# Tuning the uniaxial stress of SrTiO3 (cubic perovskite) by strain along [111] under uniaxial stress

For SrTiO3 (cubic perovskite), which strain along [111] under uniaxial stress gives a uniaxial stress of −4.6 GPa, within 0.9 GPa? Each run is a rigid-ion Morse calculation in LAMMPS. The set of possible settings is fixed. It consists of -3, -1.5, +1.5 and +3 %.

Start at −3 %. Result: −9.4 GPa.

Because more stretching needs more tensile stress and the current value is too low, the next setting to try is −1.5 %. This yields −4.6 GPa.

This lies within the tolerance. The search ends.